GPAW 26.7.0 calculations with PBEsol+D3(BJ) guide the search. The target is a mean nearest-neighbour distance of 2.2380 Å for BeCdSeS (P3m1), within 0.0010 Å. We vary the biaxial strain in the (0001) plane. Only a fixed set of settings is available: -3.6, -2.4, -1.2 and 0 %.

Run one uses 0 % and yields 2.2606 Å. Our current result is too high. Because stretching a crystal usually moves its atoms apart, we choose −1.2 % next. That run gives 2.2531 Å.

Fit a straight line to the last two points. It predicts the target at about −3.6 %. At −3.6 %, the nearest setting, we obtain 2.2375 Å. That is close enough to 2.2380 Å, and we stop here after three runs.